# Which of the crystals that contain germanium meets a band gap target

The search covers 16 crystals that contain germanium. Sought: a band gap of 4.0 eV within 0.1 eV, calculated with r2SCAN+rVV10 in VASP, one candidate per run. Before these calculations, each structure was relaxed with PBEsol. Candidates with their known mean atomic mass:

```
candidate           mean atomic mass (u)
BaHfGe2O7 (Imma)                   52.10
ZnIn2GeO6 (I4/m)                   46.36
TaGe2 (P6_222)                    108.74
Ge6BiAs (R3m)                      89.96
TaAlGe2O6 (P4/mmm)                 44.92
Ti3GeO8 (P2)                       28.69
GeSnC (P3m1)                       67.78
Sc2GeTe2Se2 (R3m)                  82.24
CdGeAs4P2 (P-6m2)                  68.33
MgCdGeSnO6 (R3)                    42.40
SiGe9 (I-4m2)                      68.18
Si6GeC5 (R3)                       25.10
Hf2SiGeO8 (Immm)                   48.81
TiGeO3 (R-3)                       33.70
GeO2 (P3_121)                      34.88
NbGeSnC (P3m1)                     74.06
```

Among crystals that contain germanium, those with a higher mean atomic mass have mostly had a smaller band gap in earlier results. The choice follows this trend.

Starting with TaGe2, the band gap comes out as 0.0 eV.

Being below the target, this result points to a crystal with a lower mean atomic mass. GeO2, whose mean atomic mass is 34.88 u, gives 4.0 eV.

The target was 4.0 eV, and this crystal meets it. Search stopped after two runs.